My goal was to find, among 12 films with (110) faces, one whose electron affinity comes to 0.92 eV within 0.10 eV. I ran r2SCAN+rVV10 calculations in VASP 6.6.1 for one candidate at a time. The crystal structures I started from were relaxed with PBEsol.

For each candidate, the band gap is known from calculations done before:

```
candidate      crystal structure                     film  band gap (eV)
TiO2(110)                 rutile                   13.0 Å           2.47
CsCl(110)              rock salt                    7.3 Å           4.68
SnSe2(110)                 I-42d                    8.2 Å           1.44
HfSiO4(110)             I4_1/amd                   11.6 Å           5.12
BeTe(110)                      –  12 Å, Te at the surface           2.00
MgO(110)               rock salt                   17.9 Å           2.64
In5Sb2P3(110)                  –  10 Å, Sb at the surface           0.46
PbTe(110)              rock salt                    4.6 Å           1.29
PbS(110)               rock salt                   12.5 Å           1.31
Be3Te2Se(110)                  –  12 Å, Se at the surface           2.02
Cd2SeS(110)               P4/mmm                   11.1 Å           0.47
In2SbAs(110)                   –   9 Å, Sb at the surface           0.89
```

From what we already know about films with (110) faces, a smaller electron affinity usually comes with a larger band gap. That guided the next pick. For MgO(110), my first calculation, I got 2.23 eV. Too high. Next I took CsCl(110), whose band gap is larger (4.68 eV), and got 0.96 eV. So this one fits, and I did not need to look further.